Target: an electron affinity of 5.33 eV for SnS2 (single layer), with a tolerance of 0.01 eV. We vary the strain along a shortest lattice vector under uniaxial stress and calculate each case with PBE in the unnamed plane-wave code. The settings we can actually compute are 0, +1, +2 and +4 %, and no others.

Run one, at 0 %: 5.26 eV. The first run used a setting at the end of the range. Its result was too low. Only settings on one side remain. The next run uses +1 %. It gives 5.33 eV. That is inside the tolerance. No further runs are needed.